# The strain along [010] under uniaxial stress at which Zn6TeSe3S2 (Cm) reaches a target minimum direct gap

The aim is to find the strain along [010] under uniaxial stress that gives Zn6TeSe3S2 (Cm) a minimum direct gap of 0.81 eV, to within 0.01 eV. We run calculations with PBEsol in GPAW to find it. Only the following settings are possible for the runs: -3.6, -2.4, -1.2 and 0 %.

At 0 %, the first run gives 1.07 eV.
The search started at one end of the range, and the result was too high. That leaves only the settings on one side. I chose -2.4 % for the next run. The result was 0.91 eV.
Fitting a straight line to the last two runs, we expect the target at about -3.9 %. We run at -3.6 %, as close as we can get. The result is 0.81 eV.
This result is within the tolerance. The search took three runs in total.